Minimum direct gap of Ge2SnO6 (C2/c) as a function of biaxial strain in the (001) plane

The aim is to find the biaxial strain in the (001) plane at which the minimum direct gap of Ge2SnO6 (C2/c) reaches 2.38 eV, within 0.01 eV. This is determined with PBEsol calculations in the unnamed plane-wave code. Runs are available at -0.5, 0, +0.5 and +1 % and at no intermediate or further settings.

The run at 0 % is the first and gives 2.34 eV. This is too low. Since one run does not show which direction to go, a second run is made at +0.5 %. It gives 2.30 eV. A linear estimate from the last two results gives about -0.50 %. The closest setting that can be used is -0.5 %, and it gives 2.38 eV. This is within the tolerance, so the search ends after three runs.

The following table gives every run described above, in the order performed.

| strain (%) | minimum direct gap (eV) |
|---|---|
| 0 | 2.34 |
| 0.5 | 2.30 |
| -0.5 | 2.38 |